**Searching crystals of space group I-42m for a set band gap**

Which of 9 crystals of space group I-42m had a band gap of 2.26 eV, within 0.09 eV? We calculated one candidate after another with r2SCAN in the unnamed plane-wave code.

Values of volume per atom for all candidates were already available from earlier calculations:

```
candidate   volume per atom (Å³)
Li2CdGeSe4                24.526
ScAl2BiO6                 10.035
SrLaNb2O6                 13.159
Na3BiO4                   16.837
ZrHf2SnS8                 20.841
Cu3SbS4                   19.358
GaIn3Te4                  32.169
Th4AsP3Te4                26.913
Cu3SbTe4                  27.898
```

Earlier results for crystals of space group I-42m showed that those with a larger volume per atom mostly had a smaller band gap, and this guided the choice.

The first candidate was Th4AsP3Te4, with a band gap of 0.00 eV. Since the result was too low, we chose SrLaNb2O6, with a smaller volume per atom of 13.159 Å³. It gave 0.00 eV. The result was below the target, so ScAl2BiO6 came next, at a smaller volume per atom of 10.035 Å³. It gave 3.19 eV. The search ended without a match. Going by the results so far and the rule that guided the search, the wanted crystal should have had a volume per atom between 10.035 Å³ and 13.159 Å³, but none of the untried candidates fell in that range. The closest result was that of ScAl2BiO6, at 3.19 eV.